Selecting from crystals that contain molybdenum by Fermi velocity

The aim is to find, among 14 crystals that contain molybdenum, a crystal whose Fermi velocity is 4.317 ×10⁵ m/s within 0.200 ×10⁵ m/s. Each candidate is calculated in turn with LAK in VASP.

The known mean atomic masses of the candidates are listed below.

| candidate | mean atomic mass (u) |
|---|---|
| NbMo3 (Immm) | 95.19 |
| PtMo (Pmma) | 145.52 |
| MoP (NiAs type) | 63.46 |
| NbMo (CsCl type) | 94.43 |
| ZrMoN2 (P-6m2) | 53.80 |
| TiMo3 (Immm) | 83.93 |
| MnAlMo (I4mm) | 59.29 |
| Ti2AlMo (Heusler) | 54.67 |
| NbPtMo2 (P4/mmm) | 119.97 |
| TiMo (Cmmm) | 71.91 |
| NbWMo2 (Heusler) | 117.16 |
| TiAlMo (half-Heusler) | 56.93 |
| TaW2Mo (F-43m) | 161.15 |
| TiNbMo2 (F-43m) | 83.17 |

For crystals that contain molybdenum, earlier results show that the Fermi velocity is mostly higher when the mean atomic mass is higher, so the next candidate is chosen with that in mind.

The first calculation, for NbPtMo2, gives 4.955 ×10⁵ m/s. That lies above the target. Choosing a lower mean atomic mass leads to NbMo3, at 95.19 u, which gives 7.164 ×10⁵ m/s. NbMo3 goes the wrong way, which shows that mean atomic mass is not all that matters. The search continues from here. Since the value is too high, ZrMoN2 follows, with its lower mean atomic mass of 53.80 u. The result is 2.415 ×10⁵ m/s. A straight line through the last two results puts the target at a mean atomic mass of about 70.38 u. Of those left, TiMo comes nearest (71.91 u), and it gives 4.277 ×10⁵ m/s. Its result matches the target of 4.317 ×10⁵ m/s within the tolerance, and the search stops after four runs.